Using PBEsol in VASP 6.6.1, we calculate the elastic constant C12 of one candidate after another from 12 crystals of the CsCl type until one comes within 6.0 GPa of 30.4 GPa. The table below lists the mean nearest-neighbour distance of each candidate, taken from earlier calculations.

```
candidate  mean nearest-neighbour distance (Å)
KI                                        3.66
BeRh                                      2.38
ZnIr                                      2.59
AlFe                                      2.46
KCl                                       3.24
YHg                                       3.18
KBr                                       3.41
MgTi                                      2.88
CaIn                                      3.29
GdMg                                      3.27
GdAg                                      3.13
InPd                                      2.81
```

Within crystals of the CsCl type, earlier calculations suggest that a larger mean nearest-neighbour distance usually comes with a lower elastic constant C12. That tendency guides which candidate is tried next. First, MgTi is calculated, giving 70.0 GPa. Since the value exceeds the target, the next candidate should have a larger mean nearest-neighbour distance. This is GdAg, at 3.13 Å, which yields 58.0 GPa. The result is above the target. We therefore move to a larger mean nearest-neighbour distance and take CaIn (3.29 Å), which gives 31.7 GPa. This crystal meets the requirement, and the search is complete.